For SiO2 (I4/mmm), we ask which pressure gives a mean nearest-neighbour distance of 1.572 Å, with a tolerance of 0.002 Å, and answer it with non-SCC DFTB runs in DFTB+. Runs can be performed at 0, 3, 6, 9 and 12 GPa, but not at any intermediate setting.

At 9 GPa, the first result is 1.557 Å.
Given that pressure usually brings the atoms closer together, we step from a result that is too low to 6 GPa. There we find 1.564 Å.
The last two runs suggest, on a straight line, a setting of about 2.6 GPa. We use 3 GPa and get 1.573 Å.
This lies within the tolerance, which completes the search.